Calculations with PET-OMat-S in UPET seek the share of In replaced by Al at which the density of In2CuAuTe4 (I-4) equals 6.31 g/cm³, within 0.03 g/cm³. Calculations are available only at 0, 25, 50, 75 and 100 %.

The first run is made at 100 %. The result is 5.83 g/cm³. A result that is too low at an extreme setting leaves settings on one side only. The search therefore continued with 75 %. This run gave 5.97 g/cm³. The last two runs define a straight line. It meets the target at about 14 %. The next run is at 25 %, the nearest setting. The result is 6.22 g/cm³. A straight line through the last two runs reaches the target at about 7 %. The nearest available setting is 0 %. It gives 6.33 g/cm³. The value is within the tolerance of the target, so the search stopped.